The aim is to find the strain along [100] under uniaxial stress at which SiS2 (Ibam) has a minimum direct gap of 2.61 eV, to within 0.01 eV. Each trial setting is calculated with LDA using CP2K 2026.2. Runs are available at 0, +1.2, +2.4 and +3.6 % and at no other settings.

We begin at 0 % and obtain 2.68 eV. With the first run at a limit of the range and its value too high, the remaining choices all lie on one side. The run at +1.2 % yields 2.66 eV. Fitting a straight line through the last two runs, we expect the target near +4.2 %. The closest setting available is +3.6 %, and there the result is 2.60 eV. With this result inside the tolerance, we stop after three runs.